## How to find the strain along [010] under uniaxial stress that gives Mg10AlAs (Amm2) a wanted uniaxial stress

Here we search for the strain along [010] under uniaxial stress that gives Mg10AlAs (Amm2) a uniaxial stress of 1.23 GPa, with a tolerance of 0.10 GPa, by running PBEsol calculations in VASP. Runs are available at -2.4, -1.2, +1.2 and +2.4 % and at no other settings.

We start at +1.2 % and get 0.70 GPa.

Our current value is too low. Because more stretching needs more tensile stress, the next run uses +2.4 %, and the result is 1.16 GPa.

This is within the tolerance of the target, so the search ends here after two runs.